For La2MgS4 (spinel), the pressure is adjusted until the lattice parameter a comes to 11.312 Å, within 0.020 Å. The lattice parameter a is calculated with PBEsol in VASP 6.6.1. Runs are available only at 0, 1.5, 3 and 4.5 GPa.

Starting at 0 GPa, the calculation gives 11.528 Å. The last result was too high. The next setting was chosen on the side indicated by a known effect. That effect is that pressure usually shortens the lattice parameters. With 3 GPa, the value is 11.349 Å.

The last step went the right way but not far enough. The next run is at 4.5 GPa. It gives 11.271 Å. No available setting reaches 11.312 Å within the tolerance. The bracketing neighbours are 3 GPa and 4.5 GPa. The closest result is 11.349 Å, from 3 GPa. A straight line through both results crosses the target at roughly 3.7 GPa.